Using UPET 0.3.1 with PET-OMat-S+D3(BJ), I looked for the pressure at which the density of Ca2SiO4 (I4/mmm) came to 3.93 g/cm³, allowing a deviation of 0.02 g/cm³. The set of settings open to calculation was 0, 4, 8 and 16 GPa, and nothing else.

Starting at 0 GPa, I got 3.85 g/cm³. Since pressure raises the density and the current value was too low, the next run went to 4 GPa. That run gave 3.94 g/cm³. That matched the target of 3.93 g/cm³ within the tolerance, so I stopped.